AuSn (NiAs type): the share of Sn replaced by Pd that gives a density of states near the Fermi level of 0.37 states/eV per atom within 0.01 states/eV per atom is sought. Each run uses PBEsol in VASP 6.6.1. The grid of settings is fixed at 0, 6.25, 12.5 and 25 %, so every run has to use one of these.

Starting at 0 %: 0.34 states/eV per atom. Starting at an end of the range gave a value that was too low. That leaves settings on one side only. The next run uses 12.5 % and gives 0.39 states/eV per atom. A straight line through the last two runs reaches the target near 7.5 %. Nearest available setting 6.25 % gives 0.37 states/eV per atom. The target is met within tolerance after three runs. No further runs.